# Biaxial strain in the (111) plane required for a target band gap in KF (rock salt)

For KF (rock salt), the biaxial strain in the (111) plane is varied until the band gap is within 0.01 eV of 8.49 eV. The runs use PBE0 in Quantum ESPRESSO 7.5. All structures had previously been relaxed with PBE. No runs can be made at settings other than 0, +1.2, +2.4 and +3.6 %.

At 0 %, the first calculation gives 8.75 eV. The first run used the setting at one end of the range. Its value was too high. Only settings on one side are left, so +2.4 % is next. It gives 8.58 eV.

A straight line through the last two runs reaches the target at about +3.7 %. The nearest available setting is +3.6 %, which gives 8.49 eV. With this result the target of 8.49 eV is met within the tolerance, after three runs in total.